The task is to identify, among 12 crystals of space group R3m that contain arsenic, a crystal whose volume per atom equals 35.51 Å³ within 0.50 Å³. Calculations are performed with PBE in VASP 6.6.1 for one candidate at a time. To guide the search, we use the mean atomic mass, which is known for each candidate and is shown below.

```
candidate,mean atomic mass (u)
GaB3As4,50.23
Al6GaAs6P,50.87
Tl3AsS3,112.03
In5As2P2N,79.99
Al4InAs2P3,46.55
GaInAsP,72.61
GaInSbAs,95.31
NiSnAs2,81.81
NiAgAsCl,69.23
HgSnBiAs,150.80
Al5SbAs4,55.64
AlGaSbAs,73.35
```

For crystals of space group R3m that contain arsenic, earlier results indicate that a higher mean atomic mass mostly comes with a larger volume per atom, so the next candidate is picked accordingly.

1. For GaInSbAs, with which the search opens, the result is 30.10 Å³.
2. The result is below the target, so we continue with Tl3AsS3, a candidate with a higher mean atomic mass (112.03 u), and obtain 29.15 Å³.
3. Contrary to the guiding rule, Tl3AsS3 moved the result away from the target, indicating that more than the mean atomic mass is involved. We continue with the remaining candidates. Since the result lies below the target, we turn to a crystal with a higher mean atomic mass, namely HgSnBiAs at 150.80 u. It gives 35.27 Å³.

The crystal therefore matches the target within the tolerance and is the one the search was looking for.